Using SevenNet-l3i5 in SevenNet, we search for the biaxial strain in the (0001) plane at which the mean nearest-neighbour distance of ScAlBi2O6 (R3) equals 2.041 Å within 0.001 Å. The available runs cover 0, +1, +2 and +3 %, and no other settings.

The first run, at 0 %, gives 2.034 Å. The current value is too low. We know that stretching a crystal usually moves its atoms apart. That points to +2 % as the next setting, and it gives 2.047 Å.

A linear estimate based on the last two runs points to about +1.1 %. We take the nearest available setting, +1 %, which gives 2.041 Å. We are within the tolerance now, so the search stops here after three runs.